Screening crystals of four elements by mean nearest-neighbour distance

Which of 11 crystals of four elements has a mean nearest-neighbour distance of 2.0534 Å, within 0.0300 Å? The mean nearest-neighbour distance is calculated with PBE in the unnamed code, one candidate at a time.

The table below lists the mean atomic mass of every candidate, known beforehand.

| candidate | structure | mean atomic mass (u) |
|---|---|---|
| InCuPI | I2_12_12_1 | 84.06 |
| Ti4SN4O | Cm | 29.56 |
| Ti3CoPd2Ge3 | Amm2 | 70.36 |
| Cd4Hg2TeS5 | P3m1 | 94.89 |
| CaMgTi2P4 | P4/mmm | 35.50 |
| Al2InCuO4 | P-6m2 | 37.04 |
| Li2Nb2ZnO7 | I4/mmm | 31.42 |
| LaYNb2O8 | C2 | 45.13 |
| MgCd3HgTe5 | Imm2 | 120.01 |
| Co3PtSiGe3 | Pm | 77.23 |
| La2Al3BiO9 | P-3m1 | 47.45 |

For crystals of four elements, earlier results link mean atomic mass and mean nearest-neighbour distance: where the mean atomic mass is higher, the mean nearest-neighbour distance is mostly larger. This trend guides the choice. For the first candidate, CaMgTi2P4, the result is 2.6095 Å. This is too high, so the next candidate has a lower mean atomic mass: Ti4SN4O, at 29.56 u. It gives 1.9211 Å. A straight line through the last two points reaches the target at a mean atomic mass near 30.70 u. Closest among the rest is Li2Nb2ZnO7, with 31.42 u, giving 2.0300 Å. This is the crystal sought. It was found after three runs.